### The minimum direct gap across crystals of three elements and how to locate a target value

Among 12 crystals of three elements, we look for a minimum direct gap of 4.73 eV, within 0.20 eV. The minimum direct gap of each candidate is calculated in turn, with r2SCANh in VASP. Keep in mind that the structures were not relaxed with the same method: the relaxation was done with r2SCAN.

The table below lists the mean atomic mass of each candidate, which is already known.

```json
[
  {"candidate": "Nb2Pd3Te8 (Pbam)", "mean atomic mass (u)": 117.4},
  {"candidate": "ScPdP (half-Heusler)", "mean atomic mass (u)": 60.8},
  {"candidate": "BeSeO4 (I-4)", "mean atomic mass (u)": 25.3},
  {"candidate": "VCu3O4 (I-42m)", "mean atomic mass (u)": 38.2},
  {"candidate": "YCuS2 (P-4m2)", "mean atomic mass (u)": 54.1},
  {"candidate": "TlSbS2 (R-3m)", "mean atomic mass (u)": 97.6},
  {"candidate": "HfTiO4 (Pmmm)", "mean atomic mass (u)": 48.4},
  {"candidate": "CsMnI3 (P6_3/mmc)", "mean atomic mass (u)": 113.7},
  {"candidate": "ScAlN2 (P4/mmm)", "mean atomic mass (u)": 25.0},
  {"candidate": "In2SeS2 (Imm2)", "mean atomic mass (u)": 74.5},
  {"candidate": "BeSO4 (I-4)", "mean atomic mass (u)": 17.5},
  {"candidate": "TlBiS2 (R-3m)", "mean atomic mass (u)": 119.4}
]
```

Earlier results for crystals of three elements show that those with a higher mean atomic mass mostly have a smaller minimum direct gap. We use this to guide the choice.

The search starts at In2SeS2, and the minimum direct gap we obtain is 1.30 eV. Too low. We therefore choose ScAlN2, with a lower mean atomic mass of 25.0 u, and obtain 1.81 eV. That is too low, so we turn to a crystal with a lower mean atomic mass: BeSO4, with 17.5 u. It gives 9.01 eV. After three runs, the search ends without a match. The results so far, together with the rule that guided the search, place the wanted crystal at a mean atomic mass between 17.5 u and 25.0 u, but none of the untried candidates falls in that range. The closest result was that of ScAlN2, at 1.81 eV.